# Selecting by mean nearest-neighbour distance among crystals that contain nickel

I sought, among 11 crystals that contain nickel, a crystal with a mean nearest-neighbour distance of 2.6081 Å within 0.0060 Å. The mean nearest-neighbour distance was computed with PET-OMAD-S in UPET 0.3.1, one candidate at a time.

The following table shows the mean atomic mass for each candidate, known in advance.

| candidate | structure | mean atomic mass (u) |
|---|---|---|
| In2NiCu2Ag3 | R3m | 92.4 |
| Ni3Sb | P6_3/mmc | 74.5 |
| InNi | P6/mmm | 86.8 |
| Ni2Cu3 | I4/mmm | 61.6 |
| Ni3Sb | Pmmn | 74.5 |
| Zr3TiNi4Sn4 | P-43m | 85.9 |
| CoNi3Si8 | Pmmm | 38.3 |
| AlNi | P4/mmm | 42.8 |
| Al2NiMo | Heusler | 52.2 |
| LaNi2 | cubic Laves | 85.4 |
| LaNi2Si2 | I4/mmm | 62.5 |

Among crystals that contain nickel, a higher mean atomic mass has mostly gone together with a larger mean nearest-neighbour distance in earlier results, and I let this guide my choice. I began with AlNi, for which the mean nearest-neighbour distance comes out as 2.4795 Å. This is too low, so I turned to a crystal with a higher mean atomic mass: LaNi2Si2, whose mean atomic mass is 62.5 u. It gives 2.4741 Å. The result for LaNi2Si2 does not follow the rule of thumb and lies further from the target. The mean atomic mass is therefore not the only factor, and I continue. As the value is too low, I went on to Zr3TiNi4Sn4, whose mean atomic mass of 85.9 u is higher. The calculation gives 2.5946 Å. A straight line through the last two results puts the target at a mean atomic mass of about 88.5 u. Of the remaining candidates, InNi comes nearest, at 86.8 u, and it gives 2.6079 Å. That matches the target of 2.6081 Å, and the search among the crystals is complete.